At which thickness of a film with (0001) faces does Ru (hcp) attain a mean nearest-neighbour distance of 2.574 Å, within 0.004 Å? PET-MAD-S 1.6 calculations in UPET address this. Runs are available at 4.2, 8.5, 12.7 and 17 Å and at no intermediate values.

The first run, at 4.2 Å, gives 2.529 Å. Here the first setting, taken from one end of the range, gave too low a result. Consequently, the search moves to 12.7 Å, which gives 2.598 Å.

The results at 4.2 Å and 12.7 Å bracket the target. At 8.5 Å, between them, the value is 2.576 Å. Agreement with the target of 2.574 Å is within the tolerance, which concludes the search after three runs.